The search ran over 11 crystals of four elements, looking for a transverse speed of sound of 3.00 km/s within 0.05 km/s. Candidates were calculated one after another with PET-MAD-S 1.6 in UPET. Earlier calculations had already given us the volume per atom of all the candidates. They are listed here.

| candidate | volume per atom (Å³) |
|---|---|
| CsRbSCl6 (P4/nmm) | 28.84 |
| Al3GaSb2As2 (Pm) | 26.05 |
| ZrCu2WO6 (R-3) | 11.20 |
| Ga3In2BSb6 (P3m1) | 29.01 |
| CaAlGaSe4 (I-4) | 26.91 |
| AlIn2SbP2 (Imm2) | 26.73 |
| TaSi4Ge4C (R3m) | 19.29 |
| Y3ScGa2N6 (Cm) | 14.96 |
| HgSiSbAs (I2_12_12_1) | 27.18 |
| Al2W4CN (P-3m1) | 12.81 |
| GaIn2Sb2N (P3m1) | 25.85 |

We relied on a trend from earlier results for crystals of four elements: a larger volume per atom mostly came with a lower transverse speed of sound.

Our first calculation was for TaSi4Ge4C and gave a transverse speed of sound of 2.56 km/s.

With the result below the target, we chose Al2W4CN, which had a smaller volume per atom at 12.81 Å³, and got 2.86 km/s.

The value was too low. Next came ZrCu2WO6, a crystal with a smaller volume per atom (11.20 Å³), and it gave 3.02 km/s.

This was the crystal we wanted, so we stopped there.